**Screening point defects in crystals that contain carbon for a wanted change in volume per atom**

We are looking for a crystal among 10 point defects in crystals that contain carbon with a change in volume per atom of −0.47 %, give or take 0.10 %. Each candidate is calculated in turn with r2SCAN in VASP. Here is the distance to the site's neighbours of each candidate, taken from earlier calculations.

```
candidate  crystal structure                      defect  mean distance to neighbours (Å)
Si4GeC3                 Amm2                     8.33% B                            2.005
Ti2CS               P6_3/mmc  Co-doped, cell of 32 atoms                            2.062
HfSi4C5                  I-4   N-doped, cell of 40 atoms                            1.936
ZrNbC2                  R-3m  Ti-doped, cell of 28 atoms                            2.242
Ta3NbC2                 P2/m                       25% B                            2.227
Hf2Ta3C5              I4/mmm                       20% O                            2.300
HfTa2C3               I4/mmm                    11.1% Zr                            2.287
Zr2Ti2CN3               R-3m   H-doped, cell of 32 atoms                            2.284
Zr2Hf2C3N               R-3m  Bi-doped, cell of 32 atoms                            2.461
TiTa3C4                 C2/m                       25% S                            2.514
```

Earlier results for point defects in crystals that contain carbon show that those with a larger distance to the site's neighbours mostly have a larger change in volume per atom. We use that to pick the next candidate.

1. Our first calculation is for HfTa2C3 with 11.1% Zr. The result is 0.16 %.
2. That is too high. The next candidate, Ti-doped ZrNbC2, has a smaller distance to the site's neighbours (2.242 Å) and gives −0.48 %.

This is close enough to the target of −0.47 %, so the search ends with this crystal after two runs.